# Tuning GaInCu2Se4 (I-4) to a target mean nearest-neighbour distance by way of the biaxial strain in the (110) plane

The question is at which biaxial strain in the (110) plane the mean nearest-neighbour distance of GaInCu2Se4 (I-4) comes to 2.461 Å, within 0.001 Å. It is settled by PBE calculations run in GPAW. Runs are possible only at -0.75, 0, +0.75 and +1.5 %.

A first calculation at 0 % yields 2.471 Å. Current result too high, and stretching a crystal usually moves its atoms apart, so the search moves to -0.75 %. Result: 2.462 Å. The search ends with this run, as the result lies within the tolerance.